## Biaxial strain in the plane normal to [001] as a handle on the width of the top valence band of BaH2 (P-3m1)

The goal is a width of the top valence band of 2.72 eV, within 0.01 eV, for BaH2 (P-3m1). The setting to adjust is the biaxial strain in the plane normal to [001], and each run uses r2SCAN+rVV10 in the unnamed code. You may choose from -2.23, -1.78, -1.49, 0, +0.5, +0.61, +2.96 and +4.56 %, and no other settings are possible.

We start at 0 % and obtain 2.82 eV. At this point the result is too high, but one run cannot show the direction. A second run at +0.5 % yields 2.74 eV.

From a linear estimate based on the last two runs, the target lies near +0.63 %. The closest setting we can use is +0.61 %, giving 2.72 eV. Since this is within the tolerance, no further runs are needed. In total the search took three runs.